The goal is to find the thickness of a film with (110) faces at which the density of states near the Fermi level of InRh (CsCl type) comes to 0.407 states/eV per atom, give or take 0.009 states/eV per atom. The tool for this is PBEsol, run in VASP. Runs were possible at a fixed set of values, namely 6.8, 9, 11.3 and 13.5 Å.

We start at 9 Å. The result is 0.503 states/eV per atom.

The result lies above the target. A second run, at 13.5 Å, is needed to find the direction. It yields 0.386 states/eV per atom.

The target lies between the results at 9 Å and 13.5 Å. So the next run is at 11.3 Å, between the two. It gives 0.408 states/eV per atom.

The value falls within the tolerance. With three runs, the search is complete.